The question here is which biaxial strain in the (10-10) plane gives LaAlO3 (R-3c) a volume per atom of 11.365 Å³, within 0.030 Å³, and we settled it with PET-OMat-S calculations in UPET. The available runs are restricted to -1, 0, +1 and +2 %, and intermediate settings were not computed.

At −1 %, the starting point, the result is 10.987 Å³. It is known that stretching a crystal usually gives it more volume. As the value so far is too low, the search turned to +1 %, where the result was 11.264 Å³. From a straight line through the two latest points, the target should lie at about +1.7 %. The closest setting, +2 %, gives 11.424 Å³. The search ends without a match. The settings +1 % and +2 % are neighbours, and the target of 11.365 Å³ falls between their results, yet both miss the tolerance. The closest result, 11.424 Å³, comes from +2 %. Interpolating linearly between the two suggests about +1.6 %.